## Searching among crystals of space group P4/mmm for a chosen effective hole mass

The search covers 12 crystals of space group P4/mmm. The target is an effective hole mass of 0.760 mₑ with a tolerance of 0.040 mₑ, and each candidate is calculated singly with LAK in VASP 6.6.1. Before these calculations, all structures had been relaxed with PBEsol.

The table below lists the band gap for each candidate. These values come from earlier calculations.

```
candidate,band gap (eV)
ZrTiPb2O6,2.20
SrLi4Se2I2,2.50
NaInICl,1.17
Cs3I2Br,4.48
CaLi4Se2I2,2.91
BaLi4Se2I2,1.78
CaPb3Se2S2,0.82
La2ScAlO6,3.53
Ca2TiSnO6,2.46
CsSnBrCl2,0.72
Li4PbSe2I2,1.36
CsSnI2Br,0.35
```

Earlier work on crystals of space group P4/mmm links the band gap to the effective hole mass. Where the band gap is larger, the effective hole mass is mostly larger as well. This guides the selection. The first candidate is CaLi4Se2I2. Its effective hole mass comes out as 0.712 mₑ. Since the result is too low, a candidate with a larger band gap is chosen. La2ScAlO6 has a band gap of 3.53 eV and gives 0.776 mₑ. It meets the target of 0.760 mₑ within the tolerance. The search ends after two runs.